Calculations with PBE, performed in VASP, are used to find the share of Si replaced by Ga that brings the lattice parameter b of SiSn (Pmma) to 4.37 Å within 0.01 Å. Runs are possible at 0, 6.25, 12.5 and 25 % only, and no other settings were considered.

Starting at 6.25 %, the calculation yields 4.31 Å. As the value is too low and one run gives no indication of the direction to take, the calculation is repeated at 25 %, yielding 4.37 Å. Since the deviation from 4.37 Å is within the tolerance, this setting was accepted and the search was terminated after two runs.